### Selecting a crystal from crystals that contain indium by its effective hole mass

The question is which of 11 crystals that contain indium has an effective hole mass within 0.01 mₑ of 0.30 mₑ. Calculations with LDA in CP2K are made for one candidate after another. The geometries used here come from an earlier relaxation with PBE+D3(BJ). The minimum direct gap of each candidate is known from earlier calculations. The following table lists these values.

```
candidate	structure	minimum direct gap (eV)
GaInSeS	R3m	0.5
Ga2In2TeS3	Cm	0.5
AlGaIn4Se3S3	Cm	1.3
InS	C2/m	1.3
GaInSeS	Pm	0.5
In2SeS	P-3m1	0.3
In2SeS	P6_3mc	0.3
GaInS2	P-3m1	0.7
YInTe2Cl2	Pc	1.5
GaInS2	P6_3mc	0.7
Ga3InSe3S	P3m1	0.5
```

Within crystals that contain indium, earlier results show a trend. Those whose minimum direct gap is larger mostly have an effective hole mass that is larger. This trend guides which candidate is taken next. The search starts with GaInS2 (P-3m1), which gives 0.25 mₑ. Being below the target, this calls for a candidate with a larger minimum direct gap. InS, at 1.3 eV, gives 0.29 mₑ. The target was 0.30 mₑ, and this result lies within the tolerance. This crystal is therefore the one that was sought.